# Thickness of a film with (110) faces and the band gap of BaSe (rock salt)

Calculations with PBE in VASP 6.6.1 show at which thickness of a film with (110) faces the band gap of BaSe (rock salt) comes to 1.676 eV, within 0.030 eV. Only the settings 4.7, 9.4, 14.1 and 18.9 Å are available for runs.

The search begins at 9.4 Å, with a result of 1.993 eV. This value is too high. With only one run, the direction is open. A second run at 14.1 Å gives 1.747 eV.

This moved toward the target, but not far enough. We go further, to 18.9 Å. The result is 1.667 eV. The search ends here. The setting 18.9 Å gives 1.667 eV, which meets the target.